To find a crystal among 10 crystals of three elements whose volume per atom is 22.7 Å³, within 0.5 Å³, we run vdW-DF-cx calculations in SIESTA 5.4.2 for one candidate at a time. The mean atomic mass of each candidate is already known and is listed below.

| candidate | structure | mean atomic mass (u) |
|---|---|---|
| Hf3TaN4 | R-3m | 97 |
| ZrMn4Al8 | I4/mmm | 41 |
| HgZnTe2 | P3m1 | 130 |
| CsNbO3 | P4mm | 55 |
| LaNi2Ge2 | I4/mmm | 80 |
| InCoNi | P3m1 | 77 |
| MoTeSe | P6_3mc | 101 |
| CrBC | R-3m | 25 |
| ZrHfO4 | I-4m2 | 56 |
| TiWN2 | Pmm2 | 65 |

In earlier results for crystals of three elements, the mean atomic mass and the volume per atom mostly rise together, those with a higher mean atomic mass having a larger volume per atom. We follow this trend in choosing. The first candidate is HgZnTe2, and its volume per atom comes out as 32.8 Å³. The result is too high. Following the rule of thumb, we pick LaNi2Ge2, which has a lower mean atomic mass of 80 u, and obtain 17.1 Å³. A straight line through the last two results puts the target at a mean atomic mass of about 98 u. Of the remaining candidates, Hf3TaN4 comes nearest with 97 u, and it gives 11.3 Å³. Here the rule of thumb fails: Hf3TaN4 lies further from the target, which shows that the mean atomic mass is not the only factor. Being below the target, this points to a higher mean atomic mass, so we try MoTeSe at 101 u. It yields 22.7 Å³. That settles the search: this crystal is the one that was looked for.